Target: a maximum instantaneous d-shell moment of 2.31 μB, within 0.10 μB, among 12 crystals that contain oxygen. Each candidate is calculated in turn using PBEsol+DMFT in w2dynamics. Before the calculations, the structures were relaxed using r2SCAN. DMFT describes the paramagnet at 600 K.

Earlier calculations supply the maximum lasting d-shell moment for the candidates, tabulated here.

```
candidate  structure  max. lasting moment of a d shell (μB)
ZrVO4             Pc                                   0.98
Sr2VO4        I4/mmm                                   0.68
MgPd4O8         R-3m                                   1.69
Mn3WO6           R-3                                   4.83
NbPb2O4       I4/mmm                                   0.16
CrIn2TeO8       Cmmm                                   2.03
Ba6Ni5O15        R32                                   1.92
TiWSi2O8        Imm2                                   0.93
LuVO4       I4_1/amd                                   0.03
Cu4O3       I4_1/amd                                   0.84
TiFeO3           R3c                                   3.81
V2WO6       P4_2/mnm                                   1.91
```

In crystals that contain oxygen, as earlier results show, a larger maximum instantaneous d-shell moment mostly accompanies a larger maximum lasting d-shell moment. The search uses this as a guide.

Candidate one is Ba6Ni5O15: 1.95 μB. Too low, so the search moves to a larger maximum lasting d-shell moment and takes CrIn2TeO8, with 2.03 μB. The result is 2.36 μB. The result is close enough to the target, and the search among crystals stops here.